# Picking one crystal from cadmium-doped crystals by its change in volume per atom

Among 8 cadmium-doped crystals, one with a change in volume per atom of 2.102 %, within 0.070 %, is sought. Each candidate gets its own BEEF-vdW calculation in VASP. Distance to the site's neighbours of each candidate, from earlier calculations:

```
candidate  crystal structure                      defect  mean distance to neighbours (Å)
CoSi2               fluorite  Cd-doped, cell of 48 atoms                            2.637
SiO2                  P3_221  Cd-doped, cell of 54 atoms                            2.106
Ti                       hcp  Cd-doped, cell of 36 atoms                            2.939
TiAlCu2              Heusler  Cd-doped, cell of 32 atoms                            2.708
Al2Pt           antifluorite  Cd-doped, cell of 24 atoms                            2.713
GaFe3             Cu3Au type  Cd-doped, cell of 32 atoms                            2.669
AlNi               CsCl type  Cd-doped, cell of 32 atoms                            2.671
AlNi7                  Fm-3m  Cd-doped, cell of 32 atoms                            2.603
```

Guide for the choice: in earlier results for cadmium-doped crystals, distance to the site's neighbours and change in volume per atom mostly move in opposite directions, a larger distance to the site's neighbours with a smaller change in volume per atom.

Cd-doped GaFe3 is calculated first and gives 1.733 %.

That is below the target, so the next candidate should have a smaller distance to the site's neighbours: Cd-doped AlNi7, whose distance to the site's neighbours is 2.603 Å. It gives 2.015 %.

To raise the result, the next crystal has a smaller distance to the site's neighbours: Cd-doped SiO2, at 2.106 Å. Its calculation gives 3.033 %.

Nothing found after three runs. Going by the results and the search rule, the distance to the site's neighbours sought lies between 2.106 Å and 2.603 Å. No remaining candidate sits in that interval. The nearest result was that of Cd-doped AlNi7, 2.015 %.